The task is to find a share of P replaced by As for GaIn5P6 (Pm). At that share of P replaced by As, the bulk modulus should be 59.22 GPa, within 0.50 GPa. Calculations with MACE-MPA-0+D3(BJ) in MACE 0.3.16 answer this. The settings at which a calculation may be performed are restricted to 33.3, 50, 83.3 and 100 %.

At 33.3 %, the first run yields 68.04 GPa. The first value was too high. It came from a setting at the end of the range. Every other setting lies on the same side. We try 50 % and get 65.92 GPa. The last step went the right way but not far enough. So the next run is further on, at 100 %. It gives 58.12 GPa. Now the target is enclosed by the runs at 50 % and 100 %. The next setting, 83.3 %, sits between them. It gives 60.74 GPa. Here the search stops without success. The results for 83.3 % and 100 % lie on either side of 59.22 GPa. No setting sits between these two. Neither result falls within the tolerance. Of the two, 100 % is closer, giving 58.12 GPa. A linear estimate places the target near 93 %.